The lattice parameter b of AlB3N4 (Pmm2) should come to 5.7690 Å, within 0.0300 Å. Calculations in VASP with rev-vdW-DF2 show at which pressure this happens. Runs are possible only at 0, 1.5, 3, 4.5 and 6 GPa.

Starting at 3 GPa, the calculation returns 5.8996 Å. With the value too high, the search turns to 4.5 GPa, because pressure usually shortens the lattice parameters. The run gives 5.7804 Å. This lies within the tolerance, so the search ends after two runs.